The aim is a band gap of 3.884 eV for Cd2WMoO8 (P2), with a tolerance of 0.007 eV. The required strain along [001] under uniaxial stress is located by a series of HSE06 calculations in VASP. The geometries used here had been obtained beforehand by relaxation with PBEsol. The settings considered here are restricted to -2.4, -1.2, 0, +1.2 and +2.4 %.

The first run, at 0 %, yields 3.899 eV. The value is too high. To determine which way the setting should be changed, a further run is performed at −1.2 %, which gives 3.920 eV. A linear estimate from the last two runs places the target near +0.9 %. The closest setting available is +1.2 %, and it yields 3.865 eV. Between the neighbouring settings 0 % and +1.2 %, the computed values pass the target of 3.884 eV, but neither is within the tolerance. The smallest deviation is found for 0 %, at 3.899 eV. Interpolating linearly between the two gives an estimate of about +0.5 % for the target.

A complete list of the runs, arranged chronologically, is given in the following table.

```
strain (%)	band gap (eV)
0	3.899
-1.2	3.920
1.2	3.865
```